Picking one of the crystals of space group Pmm2 by its maximum zone-centre phonon frequency without LO shift

We want to find, among 9 crystals of space group Pmm2, one with a maximum zone-centre phonon frequency without LO shift of 60.21 cm⁻¹, give or take 10.00 cm⁻¹. I calculate the maximum zone-centre phonon frequency without LO shift with PET-MAD-S 1.6 in UPET for one candidate after the other.

Here is the volume per atom of each candidate, as known from earlier calculations:

| candidate | volume per atom (Å³) |
|---|---|
| HfTaNb2Si4 | 16.4 |
| TiWSi2 | 14.5 |
| ZrWC2 | 11.9 |
| AlGa3SbAs3 | 24.2 |
| Pb11Bi | 31.4 |
| Zn3Cd3SeS5 | 18.7 |
| Ga4AsP3 | 20.8 |
| AlInBiP | 28.5 |
| AlGaSbN | 18.2 |

Among crystals of space group Pmm2, a larger volume per atom has mostly gone with a lower maximum zone-centre phonon frequency without LO shift in earlier results. That helped decide which candidate to try. The first calculation, for AlGa3SbAs3, gave 369.24 cm⁻¹. Too high, so the search moved to a larger volume per atom. The next candidate, Pb11Bi with 31.4 Å³, gave 65.09 cm⁻¹. That matches the target of 60.21 cm⁻¹ within the tolerance, so this is the crystal I was looking for. It took two runs to find it.